Tuning the density of Cs3I2Br (C2/m) through the pressure

The aim of this part is to find the pressure at which the density of Cs3I2Br (C2/m) reaches 4.60 g/cm³, to within 0.09 g/cm³, using PBE+D3(BJ) calculations in CP2K. Only the settings 0, 1.5, 3 and 6 GPa were available for the runs.

The search begins at 3 GPa, where the result is 5.16 g/cm³.
It is known that pressure raises the density. As the current value was too high, this pointed towards 0 GPa, and that run returned 4.40 g/cm³.
Since the results at 0 GPa and 3 GPa lie on either side of the target, the next step is 1.5 GPa, which lies between them and gives 4.83 g/cm³.
Neither 0 GPa nor 1.5 GPa meets the tolerance, although the target of 4.60 g/cm³ lies between their results and the two settings are neighbours. The closest result is 4.40 g/cm³, from 0 GPa. Drawing a straight line between both results gives about 0.7 GPa for the target.